**Finding the thickness of a film with (010) faces that gives Hg2SeS (Cm) a target minimum direct gap**

At which thickness of a film with (010) faces does the minimum direct gap of Hg2SeS (Cm) come to 0.693 eV, within 0.040 eV? We answer this with PBEsol calculations in VASP. Runs are available at 4.3, 6.4, 8.5 and 10.6 Å and at no other setting.

The first run, at 8.5 Å, gives 0.910 eV.

This is too high, and one run does not show which way to go, so we try 10.6 Å next. It gives 0.695 eV.

The result lies within the tolerance, which ends the search after two runs.